**CdS (wurtzite): finding the share of Cd replaced by Zn that gives a chosen maximum zone-centre vibration frequency**

For CdS (wurtzite), the maximum zone-centre vibration frequency depends on the share of Cd replaced by Zn. Runs with PBE in VASP are used to find where it equals 323.84 cm⁻¹, within 2.00 cm⁻¹. The available runs are limited to 0, 16.7, 66.7, 83.3 and 100 %.

At 66.7 %, the calculation yields 311.93 cm⁻¹. With the value below the target, a probe at 0 % follows. It returns 284.46 cm⁻¹.

A straight line through the last two runs reaches the target at about 96 %. The nearest available setting is 100 %, and it gives 322.91 cm⁻¹. The result falls within the tolerance around the target. The search is complete after three runs.

All of these runs are collected in the following table. They appear in the order in which they were carried out.

| share replaced (%) | max. vibration at Γ (cm⁻¹) |
|---|---|
| 66.7 | 311.93 |
| 0 | 284.46 |
| 100 | 322.91 |